## Finding the biaxial strain in the (100) plane that gives Sn4Se3S5 (Cm) a chosen volume per atom

The question is this. At which biaxial strain in the (100) plane does the volume per atom of Sn4Se3S5 (Cm) reach 22.8 Å³, within 0.1 Å³? We answer it with calculations using PET-OMAD-S in UPET. Runs can only be made at -4.5, -3, -1.5 and 0 %.

Our first run is at -1.5 %. It yields 23.6 Å³. Here the result is too high. Since stretching a crystal usually gives it more volume, we can tell where to look rather than guess. The next run uses -3 %, and it yields 23.2 Å³. A straight line through the last two runs reaches the target at about -4.5 %. The nearest available setting is -4.5 %, which gives 22.8 Å³. We are now within the tolerance, and the search is complete.